## Ge3Sn (R3m): setting the density by varying the biaxial strain in the (0001) plane

The aim is to find the biaxial strain in the (0001) plane that brings the density of Ge3Sn (R3m) to 5.306 g/cm³, with a tolerance of 0.006 g/cm³. Runs were done with GFN1-xTB in tblite. The available settings are limited to -1, -0.5, 0, +0.5 and +1 %.

The initial run was done at 0 % and yields 5.336 g/cm³.

The value so far is too high. Since stretching a crystal usually lowers its density, the next run uses +0.5 %, which gives 5.303 g/cm³.

With this, the tolerance is satisfied and the search was stopped.